### How the pressure controls the density of states near the Fermi level of Pd (fcc)

For Pd (fcc), the density of states near the Fermi level depends on the pressure. The aim is a density of states near the Fermi level of 2.043 states/eV per atom, within 0.009 states/eV per atom. We calculate it with LDA in SIESTA. Only the settings 0, 5, 10, 15 and 20 GPa can be computed. Values between them are not available.

The first run, at 0 GPa, gives 2.094 states/eV per atom. The value from the first run is too high. That run used the outermost setting, so nothing lies further in that direction. We therefore turn to 5 GPa, and obtain 2.043 states/eV per atom. This is within the tolerance. No further run is needed.